## Finding the share of Ge replaced by Si that gives FeGe (P6/mmm) a chosen lattice parameter a

The lattice parameter a of FeGe (P6/mmm) depends on the share of Ge replaced by Si. We look for the share of Ge replaced by Si that gives 5.0488 Å, within 0.0030 Å. For this we run CHGNet 0.3.0 calculations in the chgnet package. The runs are limited to 0, 5.56, 11.11 and 16.67 %.

We begin with 11.11 %. This gives 5.0098 Å. This value is too low. One run does not show which way to go. So we make a second run at 5.56 %. It gives 5.0145 Å. The result moved toward the target and stopped short. The next setting is 0 %, further on. It yields 5.0472 Å. The result agrees with 5.0488 Å within the tolerance. The search ends after three runs.